### Cd4Te3Se (P-43m): solving for the biaxial strain in the (001) plane at a wanted density

For Cd4Te3Se (P-43m), I searched for the biaxial strain in the (001) plane that gives a density of 5.815 g/cm³ within 0.008 g/cm³, using bond-order in LAMMPS. There are no runs outside -1.6, -0.8, 0, +0.8 and +1.6 %, so intermediate settings cannot be checked.

First run, at 0 %: 5.854 g/cm³.

The last value is too high, and stretching a crystal usually lowers its density. The next setting is therefore +0.8 %, with a result of 5.812 g/cm³. The target was 5.815 g/cm³, and this result is within the tolerance, which ends the search.